We looked for the strain along [0001] under uniaxial stress at which the minimum direct gap of ScGeSb3S7 (P3m1) comes to 0.53 eV, give or take 0.01 eV. All runs were done with PBEsol in GPAW. The crystal structures were relaxed with rVV10 before these calculations. Keep in mind that results exist only at -3, -2, -1 and 0 %.

Starting at 0 %, we get 0.64 eV. An extreme setting was tried first. The value there is too high. Only one direction is left open. Setting -2 % is run next. It yields 0.53 eV. This lands within the tolerance around the target of 0.53 eV, so no further runs are needed.